# Finding the strain along [1-100] under uniaxial stress that gives MoN2 (P6_3/mmc) the wanted minimum direct gap

The minimum direct gap of MoN2 (P6_3/mmc) should come to 1.20 eV, within 0.01 eV. I searched for the strain along [1-100] under uniaxial stress that does this, using optB86b-vdW in VASP. Keep in mind that the settings are limited to 0, +0.8, +1.6 and +2.4 %.

I started at 0 %. That gave 1.29 eV. My first run was at an end of the range. The value came out too high. That leaves settings on one side only, so I moved to +1.6 %. It gives 1.23 eV.

A straight line through the two latest results hits the target near +2.40 %. The nearest setting is +2.4 %, and there the result was 1.20 eV. This lies within the tolerance of the target. The search took three runs.